## Matching a desired density of states near the Fermi level within films that contain titanium

The question is which of 10 films that contain titanium has a density of states near the Fermi level of 0.966 states/eV per atom, within 0.020 states/eV per atom. Candidates were calculated one after another with PBE using Quantum ESPRESSO. Values of the mean nearest-neighbour distance, obtained in earlier calculations, are available for all candidates and are listed below.

| candidate | crystal structure | film | mean nearest-neighbour distance (Å) |
|---|---|---|---|
| ZrTiCS(11-20) | R3m | 5.0 Å | 2.25 |
| TiCu(001) | P4/nmm | 17.8 Å | 2.60 |
| TiNbO4(100) | I-4m2 | 5.9 Å | 1.91 |
| Ti3CN2(100) | P2_1/m | 10.5 Å | 2.02 |
| Ti2SiGe(100) | C2/m | 8.9 Å | 2.63 |
| TiTaV3(110) | – | 8 Å, Ti at the surface | 2.52 |
| Ti3NbAl2C2(11-20) | P3m1 | 6.1 Å | 2.22 |
| ZrTiN2(010) | Pmmn | 8.9 Å | 2.13 |
| TiN(110) | rock salt | 4.5 Å | 2.06 |
| Hf2Ti3N5(110) | – | 8 Å, Hf at the surface | 2.11 |

Earlier results for films that contain titanium show that those with a larger mean nearest-neighbour distance mostly have a higher density of states near the Fermi level. This relation was used to guide the choice of candidates. The search was begun with TiN(110), for which 0.568 states/eV per atom was obtained. Too low a result led to the choice of a crystal with a larger mean nearest-neighbour distance, namely ZrTiCS(11-20) (2.25 Å), which yielded 0.556 states/eV per atom. Contrary to expectation, the result for ZrTiCS(11-20) lies further from the target, so the mean nearest-neighbour distance alone is not decisive. Further candidates were then calculated. As the value fell short of the target, TiCu(001), whose mean nearest-neighbour distance is larger at 2.60 Å, was calculated next and gave 0.960 states/eV per atom. This crystal is thus the one that was looked for, and no further candidates were calculated.